A worked search: the effective electron mass of crystals that contain silver

In this example we had 10 crystals that contain silver and wanted to find one with an effective electron mass of 0.33 mₑ, within 0.01 mₑ. We calculated the effective electron mass with LDA in FLEUR, one candidate at a time. The structures used here came from an earlier relaxation with PBEsol.

The minimum direct gap of each candidate was already known from earlier calculations. We listed these values in the table below.

```
candidate          structure  minimum direct gap (eV)
K2Ag2TeSe               P4mm                    0.394
AgCl                wurtzite                    0.891
GaAgO2              P6_3/mmc                    1.844
TaAgO3      cubic perovskite                    2.139
Cs2AlAgF6              Fm-3m                    3.230
ScAgO2              P6_3/mmc                    2.681
ScAgSe2                P-3m1                    0.925
Cs2AgBiBr6             Fm-3m                    2.161
AlAgO2              P6_3/mmc                    2.642
Ti2Ag5F13               C2/m                    1.661
```

From earlier results we knew that, for crystals that contain silver, the effective electron mass mostly rose with the minimum direct gap. So when we needed a larger effective electron mass, we looked at candidates with a larger minimum direct gap.

Our first calculation was for ScAgO2, which gave 0.59 mₑ. Since the value was too high, the next candidate needed a smaller minimum direct gap. We took GaAgO2 (1.844 eV), which gave 0.33 mₑ. This crystal met the target of 0.33 mₑ within the tolerance, so we stopped.